The goal is to find, among 14 crystals that contain tellurium, one with a formation energy of −0.1261 eV/atom to within 0.0200 eV/atom. We compute the formation energy candidate by candidate, using PET-MAD-S 1.6+D3(BJ) in UPET. For every candidate, we already know the mean atomic mass, listed here:

\begin{tabular}{lrr}
\hline
candidate & structure & mean atomic mass (u) \\
\hline
GaInTe2 & Pm & 109.9 \\
Sb4Te2SeS3 & Pm & 91.7 \\
ZnCd3Te3S & R3m & 102.2 \\
Cd6TeSe2S3 & Cm & 88.0 \\
W3TeS5 & Cm & 93.3 \\
WMoTe2Se2 & Pmn2\_1 & 115.5 \\
GaIn7TeSe7 & P3m1 & 97.1 \\
Sb2Te2Se & Cm & 115.5 \\
GaTe & P6\_3mc & 98.7 \\
MgZnTe2 & P-4m2 & 86.2 \\
BiSb2AsTe5Se & Cm & 124.4 \\
In4TeSeS2 & P3m1 & 91.2 \\
Be2HgTe2Se & Imm2 & 92.1 \\
Cd10TeSe8S & C222 & 95.8 \\
\hline
\end{tabular}

Because earlier results for crystals that contain tellurium show a higher mean atomic mass mostly paired with a higher formation energy, the mean atomic mass guides which candidate to try.

1. Our first calculation is for MgZnTe2, which comes to −0.8006 eV/atom.
2. The result lies below the target. The next candidate therefore has a higher mean atomic mass, namely BiSb2AsTe5Se at 124.4 u, and gives −0.1373 eV/atom.

So this is the crystal we were looking for.